Which of the arsenic-doped crystals reaches the target substitution energy

Using r2SCAN in the unnamed plane-wave code, we calculate the substitution energy of 10 arsenic-doped crystals one by one until one reaches 1.75 eV within 0.30 eV.

Previous calculations supply the change in volume per atom for each candidate, listed here.

| candidate | crystal structure | defect | change in volume (%) |
|---|---|---|---|
| LaNiAuSn2 | Cmme | As-doped, cell of 30 atoms | −1.10 |
| TiO2 | Pnma | As-doped, cell of 24 atoms | 6.16 |
| BaAl2Se2S2 | Cccm | As-doped, cell of 28 atoms | 0.81 |
| SrCu2S2 | I4/mmm | As-doped, cell of 25 atoms | 1.52 |
| MnGaGe | P4/nmm | As-doped, cell of 24 atoms | 0.05 |
| Hf2Ge | I4/mcm | As-doped, cell of 24 atoms | −0.20 |
| Cd3SeS2 | P3m1 | As-doped, cell of 24 atoms | 0.96 |
| Sc3InN2 | P6_3/mmc | As-doped, cell of 36 atoms | 3.74 |
| LaAlO3 | R-3c | As-doped, cell of 40 atoms | 3.59 |
| Si6GeC5 | Cm | As-doped, cell of 36 atoms | 4.34 |

The choice follows a trend in earlier results for arsenic-doped crystals: a larger change in volume per atom usually comes with a higher substitution energy. For As-doped TiO2, the first candidate, we obtain a substitution energy of 7.16 eV. Since the value lies above the target, we choose a smaller change in volume per atom and calculate As-doped SrCu2S2 (1.52 %), which gives 1.83 eV. It is the crystal the search is after, so no further candidate is checked.